# BaO2 (Pnma): pressure required for a given band gap

Task: find the pressure that brings the band gap of BaO2 (Pnma) to 4.175 eV (tolerance 0.008 eV). Method: r2SCAN, program: VASP. Runs can be carried out at 0, 1.5, 3 and 4.5 GPa and at no other setting.

The search begins at 0 GPa, where the value is 4.021 eV. The first run lies at a limit of the range, and its result is too low. Only one direction is left. The run at 1.5 GPa gives 4.072 eV. A line through the last two points meets the target at about 4.5 GPa. The run at 4.5 GPa, the nearest setting, yields 4.176 eV. This meets the target 4.175 eV within the tolerance. The search ends, having taken three runs.